Searching crystals of three elements for a target Debye temperature

This section looks for a crystal among 10 crystals of three elements whose Debye temperature is 280.3 K, within 10.0 K. Candidates are calculated one after another with vdW-DF-cx in SIESTA. The mean atomic mass is already known for every candidate and is listed below.

```
candidate          mean atomic mass (u)
In2CdSe4 (I-4)                    93.99
SiSnC2 (P-4m2)                    42.70
LiNbO3 (R3c)                      29.57
Mg3Te2Se (Immm)                   67.85
In2AsP (P-4m2)                    83.88
AgGaS2 (P-4m2)                    60.43
InWO4 (Cmmm)                      60.44
LuTlCu2 (Heusler)                126.61
CaZnTe2 (R-3m)                    90.16
LiIn2Rh (Heusler)                 84.87
```

Within crystals of three elements, earlier results point to a lower Debye temperature for those with a higher mean atomic mass, in most cases. This serves as a guide in the search.

The search begins with InWO4, which gives 424.0 K.

With the result too high, LiIn2Rh follows, having a higher mean atomic mass of 84.87 u. It gives 278.4 K.

With this result, the search has found its crystal.